This section asks which pressure gives TiVSi (R3m) a lattice parameter a of 6.924 Å, within 0.010 Å, and answers it with PET-OMat-S calculations in UPET. Calculations can be done at 0, 3, 6 and 12 GPa and at no other setting.

The first value, obtained at 0 GPa, is 6.982 Å. It is known that pressure usually shortens the lattice parameters. With the current value too high, the search continues at 6 GPa, which yields 6.874 Å. A straight line through the last two runs reaches the target at about 3.2 GPa. The nearest setting available is 3 GPa, which gives 6.926 Å. This is within the tolerance, and the search ends.